Choosing the biaxial strain in the (10-10) plane that gives ScRu2 (P6_3/mmc) a wanted density

The task is to find the biaxial strain in the (10-10) plane that gives ScRu2 (P6_3/mmc) a density of 8.344 g/cm³. The result may differ from the target by 0.008 g/cm³. Each run uses r2SCAN in VASP 6.6.1. The only settings that can be computed are 0, +0.75, +1.5 and +2.25 %.

The search starts at 0 %. The result is 8.444 g/cm³. The last value was too high. It is known that stretching a crystal usually lowers its density. We therefore try +1.5 %. With this setting the result is 8.342 g/cm³. This value is close enough to 8.344 g/cm³. The search ends after two runs.